Here are 10 crystals of space group R3m. We want one whose elastic constant C13 comes to 43.0 GPa, within 2.0 GPa. Candidates are calculated one after another with PET-OMAD-S in UPET. Each candidate's formation energy is already known from past calculations. The table gathers them in one place.

| candidate | formation energy (eV/atom) |
|---|---|
| Ga2In5SbAs6 | −0.174 |
| AlGa3InN5 | −0.606 |
| GaHgSbTe | −0.133 |
| AlGa3Bi4 | 0.072 |
| Si3Ge2Sn3 | 0.114 |
| Zn2Cd3Se2S3 | −0.654 |
| ZnSiSb2 | 0.108 |
| Sc3GaInN5 | −1.228 |
| Zn3Cd2SeS4 | −0.699 |
| Ga3In2As4N | −0.060 |

The choice of candidates draws on a trend seen in crystals of space group R3m. There, a higher formation energy mostly goes with a lower elastic constant C13.

1. The first candidate is GaHgSbTe. Its elastic constant C13 comes out at 29.1 GPa.
2. The result falls short. We turn to a crystal with a lower formation energy: Ga2In5SbAs6, at −0.174 eV/atom. Its result is 31.4 GPa.
3. That is too low, so the next candidate should have a lower formation energy. The choice is Zn2Cd3Se2S3, whose formation energy is −0.654 eV/atom. It gives 41.0 GPa.

This crystal matches 43.0 GPa closely enough. The search is over.